### Control of the mean nearest-neighbour distance of YCuSO (Pmm2) through the pressure

Using PBE in CP2K 2026.2, we searched for the pressure at which YCuSO (Pmm2) has a mean nearest-neighbour distance of 2.1356 Å, within 0.0040 Å. Only 0, 5, 10, 15 and 20 GPa are available as settings for the runs.

The run at 0 GPa gives 2.1977 Å.

It is known that pressure usually brings the atoms closer together. The result so far was too high, so the next setting was 5 GPa. This gave 2.1688 Å.

From a straight line through the last two results, the target lies at about 10.7 GPa. At 10 GPa, the closest setting, the value is 2.1493 Å.

A straight line through the last two runs reaches the target at about 13.5 GPa. The nearest available setting is 15 GPa, which gives 2.1335 Å.

The search stops here, since the result matches 2.1356 Å within the tolerance.